At what biaxial strain in the (001) plane does the volume per atom of NbAlFe2 (Heusler) come to 12.46 Å³, within 0.03 Å³? To find out, we ran PBEsol calculations in GPAW at several settings. Runs are only possible at the following settings: -1.5, -0.75, 0, +0.75 and +1.5 %.

A first run at 0 % comes out at 12.57 Å³. Our current value is too high. Physics points the way here: stretching a crystal usually gives it more volume. Following that, we moved to -0.75 % and obtained 12.45 Å³. The result is within the tolerance, which completes the search after two runs.